We searched for the strain along [001] under uniaxial stress that gave In3Au4Sn (Pmm2) a volume per atom of 21.765 Å³, within 0.007 Å³. The calculations used PBE in SIESTA. We could run the calculations at -3.6, -2.4, -1.2 and 0 % and at no other settings.

A first run at 0 % came out at 21.911 Å³.

The current value was too high. The next step followed from the fact that stretching a crystal usually gives it more volume. We chose −1.2 %. It gave 21.858 Å³.

We drew a straight line through the last two results. It hit the target near −3.3 %. We ran the closest setting, −3.6 %, and got 21.767 Å³.

The run at −3.6 % gave 21.767 Å³ and met the target. We stopped after three runs.